Searching among point defects in crystals that contain lead for a chosen defect formation energy

A defect formation energy of 3.720 eV, within 0.300 eV, is the target. The 10 candidates are point defects in crystals that contain lead, and each is calculated individually with MACE-MPA-0+D3(BJ) in MACE. Earlier calculations provide the outward shift of the neighbours of the candidates. The following table summarises them.

```
candidate,crystal structure,defect,mean outward shift of neighbours (Å)
Ba2ZrPbO6,Fm-3m,"Pb-on-Ba antisite, cell of 40 atoms",0.0
TaAlPb2O6,Pmm2,"O vacancy (site 2 of 5), cell of 39 atoms",0.3
BaCa2PbO,P4/mmm,"Ba vacancy, cell of 29 atoms",0.0
ZrTi2Pb3O9,Pmm2,"O vacancy (site 2 of 6), cell of 29 atoms",0.1
ScNbPb2O6,Amm2,"Pb vacancy, cell of 29 atoms",0.2
PbTiO3,P4mm,"Ti-on-Pb antisite, cell of 30 atoms",-0.1
ZrTiPb2O6,Pmm2,"Zr-on-Pb antisite, cell of 30 atoms",0.0
ZrHfPb2O6,R3m,"Pb vacancy (site 2 of 2), cell of 29 atoms",0.2
Zn3Cd2PbSe6,Cm,"Cd vacancy (site 1 of 2), cell of 35 atoms",-0.3
Cs2PbO3,Cmcm,"O vacancy (3-fold site), cell of 35 atoms",-0.2
```

Within point defects in crystals that contain lead, earlier results show a trend. Those whose outward shift of the neighbours is larger mostly have a defect formation energy that is higher. This trend guides which candidate is taken next.

The O vacancy in Cs2PbO3 is calculated first. The result is 1.576 eV. Since the result is too low, the Ti-on-Pb antisite in PbTiO3 is chosen next for its larger outward shift of the neighbours of -0.1 Å. It yields -1.712 eV. The result for the Ti-on-Pb antisite in PbTiO3 runs against the expected trend. Thus the outward shift of the neighbours is not the only factor. Being below the target, this calls for a candidate with a larger outward shift of the neighbours. The O vacancy in TaAlPb2O6, at 0.3 Å, gives 4.699 eV. Since the result is too high, the Pb vacancy in ScNbPb2O6 is chosen next for its smaller outward shift of the neighbours of 0.2 Å. It yields 3.524 eV. The result meets the target of 3.720 eV within the tolerance. This crystal is the one sought, and the search ends after four runs.